The question here is which pressure gives SrS (rock salt) a band gap of 2.085 eV, within 0.010 eV. I calculated it with LDA in FLEUR. I used structures that had already been relaxed with r2SCAN. I have 0, 1.5, 3 and 6 GPa to choose from when setting up runs, and nothing in between.

I started at 0 GPa, which gives 2.295 eV. The next run uses 3 GPa and gives 2.184 eV. I chose it because the first run, made at the extreme setting, gave a result that was too high, so only settings on one side were left. A straight line through the last two runs reaches the target at about 5.7 GPa. The nearest setting available is 6 GPa, which gives 2.081 eV. This meets the target of 2.085 eV within the tolerance, and I stopped after three runs.